# Locating a required Debye temperature among crystals of two elements

With PET-OMat-S in UPET, 9 crystals of two elements are calculated one at a time until a Debye temperature within 10.00 K of 315.62 K is found.

The candidates with their known mean atomic mass are as follows.

```
candidate    structure  mean atomic mass (u)
AlMo2           I4/mmm                    73
Co4Pt5          I4/mmm                   135
Co5Ni4          I4/mmm                    59
InPb              R-3m                   161
SrPd2      cubic Laves                   100
Co3Cu           P4/mmm                    60
Ta7Ni6            R-3m                   125
PdTe2             Pa-3                   121
AlPt              R-3m                   111
```

Earlier work on crystals of two elements shows that a higher mean atomic mass is mostly found together with a lower Debye temperature, and this is used to direct the search.

Candidate 1: Ta7Ni6. Result: 340.15 K.

Too high. Moving to a higher mean atomic mass, the search takes Co4Pt5, whose mean atomic mass is 135 u, and obtains 315.24 K.

This is the crystal that was sought, and the search ends.